It was to be determined which of 9 crystals that contain lithium has a heat capacity at 300 K of 23.1 J/(K·mol of atoms) within 0.2 J/(K·mol of atoms). Candidates were calculated one after the other using VASP at the PBEsol level.

Values of volume per atom from earlier calculations are collected below for all candidates.

| candidate | structure | volume per atom (Å³) |
|---|---|---|
| LiCu | P4/mmm | 12.332 |
| BaLi | CsCl type | 40.530 |
| Li2AlPt | F-43m | 13.454 |
| Li2GaAu | F-43m | 14.451 |
| LiNbO3 | R3c | 10.507 |
| Li2O | antifluorite | 8.035 |
| LiNbS2 | P6_3/mmc | 15.353 |
| Li4Al4Si3Ge | P-43m | 17.225 |
| LiCoO2 | R-3m | 7.892 |

Since, for crystals that contain lithium, a larger volume per atom has mostly been accompanied by a higher heat capacity at 300 K in earlier results, candidates are chosen with this in view. The calculations began with LiCu, whose heat capacity at 300 K came out as 22.7 J/(K·mol of atoms). Since the last result was too low, a candidate with a larger volume per atom was taken. For Li2GaAu (14.451 Å³), 23.1 J/(K·mol of atoms) was obtained. This crystal is therefore the one that was sought, and the search is ended.